Question: at which biaxial strain in the (0001) plane does the volume per atom of Al2PN (P3m1) reach 14.540 Å³, within 0.020 Å³? We answer this with SevenNet-l3i5 calculations in SevenNet 0.13.0. Only the settings -1, -0.5, 0, +0.5 and +1 % are available for runs.

Starting point: 0 %. This gives 14.693 Å³.

So far the result is too high. From physics, stretching a crystal usually gives it more volume. The next setting is chosen on the side this points to. -1 % gives 14.498 Å³.

The target lies between the results at -1 % and 0 %. So the next run is at -0.5 %, between them. It gives 14.595 Å³.

The search ends without a match. The target, 14.540 Å³, falls between the results for the neighbouring settings -1 % and -0.5 %. Both miss it by more than the tolerance. -1 % comes closest, at 14.498 Å³. Interpolating linearly gives about -0.78 %.